Selecting from crystals of space group Pmc2_1 that contain silicon by transverse speed of sound

The target is a transverse speed of sound of 2.28 km/s, with a tolerance of 0.03 km/s, among 12 crystals of space group Pmc2_1 that contain silicon. Each candidate is calculated in turn with SevenNet-0 in SevenNet.

For each candidate, the volume per atom is already known from earlier calculations:

```
candidate   volume per atom (Å³)
Rh2SiGe                    14.72
VCo2NiSi2                  11.65
TiWSi2                     14.51
TiNi2MoSi2                 12.99
NbWSi2                     15.04
Mg3CoSi2O8                 10.76
WSiC2                      10.92
TiRu2MoSi2                 14.35
HfWSi2                     15.69
ZrWSi2                     16.08
CoNiSiGe                   12.66
VWSi2                      13.79
```

Within crystals of space group Pmc2_1 that contain silicon, earlier results point to a lower transverse speed of sound for those with a larger volume per atom, in most cases. This serves as a guide in the search. First in line is VCo2NiSi2, with a transverse speed of sound of 2.78 km/s. That is too high, so a crystal with a larger volume per atom comes next: VWSi2, with 13.79 Å³. It gives 2.29 km/s. Here the search is complete. This is the crystal that matches 2.28 km/s.